**Finding the share of B replaced by Ga that gives InBSb2 (P3m1) a chosen density**

The aim is to find the share of B replaced by Ga at which InBSb2 (P3m1) has a density of 5.85 g/cm³, within 0.02 g/cm³. The runs were made with PET-OMAD-S in UPET 0.3.1. The choice is limited to 0, 25, 50, 75 and 100 %, since these are the only settings at which runs can be made.

A first run is made at 0 %. It gives 6.12 g/cm³. The search began at the edge of the available settings, where the result came out too high. This leaves one direction open, and the run with 50 % gives 5.85 g/cm³. This is close enough to the target to fall within the tolerance, and the search finishes with two runs.